Calculations with PBEsol in VASP 6.6.1 are used to find the pressure at which Hf3Nb2WN6 (Cmmm) attains a volume per atom of 10.48 Å³, to within 0.03 Å³. Calculations are available only at the settings 0, 5, 10 and 20 GPa.

A first calculation at 0 GPa yields 10.81 Å³.

It is known that pressure lowers the volume per atom. As the result so far is too high, the search moves to 10 GPa, where the value is 10.49 Å³. This satisfies the tolerance, which concludes the search.